Calculations with PBE in VASP 6.6.1 are used to find a suitable strain along the line at right angles to a shortest lattice vector under uniaxial stress for GaS (single layer). The target is an electron affinity of 3.94 eV. The tolerance is 0.01 eV. The available settings are limited to -0.8, 0, +0.8 and +1.6 %.

Run one uses 0 %. It yields 3.82 eV.

The value is too low. One run is not enough to know which way to go. A second run at +0.8 % provides this. It gives 3.88 eV.

A straight line through the last two runs reaches the target at about +1.60 %. The nearest available setting is +1.6 %. The run at +1.6 % gives 3.94 eV.

The result is close enough to the target. The search finishes after three runs.